The aim here is to find the thickness of a film with (001) faces at which Li2TiF6 (P4_2/mnm) has a band gap of 5.175 eV, within 0.006 eV. The band gap was calculated with r2SCAN in the unnamed plane-wave code. Only the settings 4.5, 9.1, 13.6 and 18.1 Å are accessible in these calculations.

A first run at 13.6 Å gives 5.141 eV. Because the value is too low and one run gives no direction, we made a second run at 18.1 Å. This yields 5.129 eV. The last step went in the wrong direction, so the next run is on the other side, at 9.1 Å. It gives 5.175 eV. The result falls within the tolerance, which completes the search after three runs.